The goal is a volume per atom of 10.798 Å³ for HfMoN2 (P-6m2), give or take 0.020 Å³. The question is what pressure gets there. We use MACE-MPA-0 calculations in MACE 0.3.16 to find out. Runs were possible at a fixed set of settings only. These were 0, 3, 6, 9 and 12 GPa.

The first run is at 9 GPa. It gives 10.716 Å³. The search tries 6 GPa next and gets 10.812 Å³. The reason for this choice is simple. The value was too low, and pressure lowers the volume per atom. That is within the tolerance, and the search ends. To hit 10.798 Å³ exactly, the setting would be roughly 6.44 GPa, judging by interpolation between the runs.